We are looking for a lattice parameter a of 4.1223 Å, within 0.0200 Å, among 8 crystals of space group P-4m2 that contain selenium. The lattice parameter a is calculated for one crystal at a time, with PBE+D3(BJ) in GPAW. To guide the choice, we use the mean atomic mass, which is known for all candidates:

\begin{tabular}{lr}
\hline
candidate & mean atomic mass (u) \\
\hline
ZnCdSe2 & 84 \\
Zn2SeS & 60 \\
Hg2TeSe & 152 \\
Zn2TeSe & 84 \\
Pb2TeSe & 155 \\
InCuSe2 & 84 \\
Cd2TeSe & 108 \\
VGaSe2S2 & 57 \\
\hline
\end{tabular}

For crystals of space group P-4m2 that contain selenium, earlier results show the mean atomic mass and the lattice parameter a mostly rising together, so a higher mean atomic mass suggests a larger lattice parameter a. That guides our choice.

As a first try we take Cd2TeSe. The calculated lattice parameter a is 4.4645 Å.

Too high a result points to a lower mean atomic mass, and ZnCdSe2, at 84 u, is calculated next, yielding 4.1329 Å.

The result is close enough, so the search can stop here with this crystal.